At which strain along [1-100] under uniaxial stress does the Fermi velocity of TaWC2 (R-3m) come to 6.9 ×10⁵ m/s, within 0.1 ×10⁵ m/s? To answer this, PBE calculations are run in GPAW 26.7.0 at several settings. Calculations are possible at -1.2, 0, +1.2 and +2.4 %. Settings in between these values are not covered.

A first run is made at 0 %. It gives 7.3 ×10⁵ m/s. That is higher than needed. To find out which way to go, a second run is made at -1.2 %, with the result 7.4 ×10⁵ m/s.

That step was in the wrong direction, so the next run is placed on the opposite side, at +1.2 %. It gives 7.2 ×10⁵ m/s. The change was in the right direction but too small. Moving further, to +2.4 %, gives 6.9 ×10⁵ m/s. This result is within the tolerance, so the search ends here.